**Crystals that contain zirconium with a prescribed transverse speed of sound**

Problem: which of 12 crystals that contain zirconium has a transverse speed of sound of 4.55 km/s, within 0.03 km/s? The transverse speed of sound is calculated with rigid-ion Morse in LAMMPS 22 Jul 2025, one candidate at a time.

Earlier calculations give the volume per atom for each candidate, as listed below.

| candidate | structure | volume per atom (Å³) |
|---|---|---|
| SrZrO3 | cubic perovskite | 14.38 |
| Zr3GeO8 | Cmmm | 11.90 |
| Mg2ZrTiO6 | R3 | 11.24 |
| BaZrTi2O7 | Imma | 12.63 |
| BaSrZrO4 | Cmcm | 16.46 |
| ZrSi2O6 | C2/c | 12.62 |
| ZrO2 | fluorite | 11.01 |
| Zr3GeO8 | Pmmm | 12.03 |
| Ba2SrZr3O9 | Cmmm | 14.64 |
| BaSrZrSnO6 | P4/mmm | 14.19 |
| ZrSiGeSnO8 | Pmmm | 10.68 |
| SrCaZr2O6 | Cmmm | 13.74 |

Among crystals that contain zirconium, a larger volume per atom has mostly gone with a lower transverse speed of sound in earlier results. The search uses this as a guide. The first candidate is BaSrZrSnO6. Its transverse speed of sound comes out at 3.96 km/s. The value is below the target. The next candidate, Zr3GeO8 (Cmmm), has a smaller volume per atom of 11.90 Å³ and yields 4.79 km/s. Fitting a straight line to the last two results gives a volume per atom of roughly 12.56 Å³. Of those left, ZrSi2O6 (12.62 Å³) is nearest, and its value is 4.45 km/s. The last result is too low, so the next candidate has a smaller volume per atom: Zr3GeO8 (Pmmm), with 12.03 Å³. It gives 4.51 km/s. The search ends without a match. From the results so far and the rule that guided the search, the wanted crystal should have a volume per atom between 11.90 Å³ and 12.03 Å³, but none of the untried candidates falls in that interval. The closest result was that of Zr3GeO8 (Pmmm), at 4.51 km/s.